**Finding the pressure that gives Ga4Te3S3 (Immm) a chosen mean nearest-neighbour distance**

This search looks for the pressure that gives Ga4Te3S3 (Immm) a mean nearest-neighbour distance of 2.6194 Å, to within 0.0020 Å. Each run is an r2SCAN calculation in VASP 6.6.1. Runs can be made at 0, 1, 2 and 4 GPa only.

The search starts at 0 GPa. This gives 2.6289 Å. The last result was too high. In general, pressure usually brings the atoms closer together. This led to 2 GPa as the next setting, with a result of 2.6084 Å. The last two runs define a straight line. It meets the target at about 0.9 GPa. The next run is at 1 GPa, the nearest setting. The result is 2.6180 Å. The value is within the tolerance of the target, so the search stopped.